Finding the biaxial strain in the (110) plane at which SiGe7 (P-43m) reaches a target maximum zone-centre phonon frequency without LO shift

To locate the biaxial strain in the (110) plane at which SiGe7 (P-43m) attains a maximum zone-centre phonon frequency without LO shift of 335.54 cm⁻¹ within 2.00 cm⁻¹, we performed MACE-MPA-0 calculations in MACE at several settings. Runs are available at -2, -1, 0, +1 and +2 % and at no other setting.

The first run, at 0 %, gives 340.52 cm⁻¹.

Since the value is too high and a single point cannot indicate which way to proceed, a second run at +1 % follows. It gives 334.55 cm⁻¹.

This lies within the tolerance around the target of 335.54 cm⁻¹, so the search ends here after two runs.